### The thickness of a film with (100) faces that gives Al2AsP (P-4m2) a chosen electron affinity

This entry finds the thickness of a film with (100) faces at which the electron affinity of Al2AsP (P-4m2) reaches 4.589 eV, within 0.020 eV. Calculations with PBE+D3 in VASP 6.6.1 supply each value. A separate method, PBE, supplies the relaxed crystal structures used here. Runs are possible at 6, 9.9, 13.9 and 17.9 Å only.

At 6 Å, the first calculation gives 5.093 eV. The first result, from a setting at the end of the range, lies above the target. The remaining settings all lie on one side, and the search picks 9.9 Å from them. This run returns 4.590 eV. With this result inside the tolerance, the search concludes after two runs.